This section follows a search for the strain along [100] under uniaxial stress that brings the mean nearest-neighbour distance of ScNbO4 (Cmmm) to 2.032 Å, with a tolerance of 0.001 Å, based on MACE-MPA-0 runs in MACE. Runs are available at -0.75, 0, +0.75 and +1.5 % and at no other settings, which means the setting in question can only be one of these.

The search begins at -0.75 %, where the result is 2.022 Å. It is known that stretching a crystal usually moves its atoms apart. With the current value too low, this pointed the search toward +0.75 %, and the run there gave 2.032 Å. This satisfies the tolerance, and the search is complete.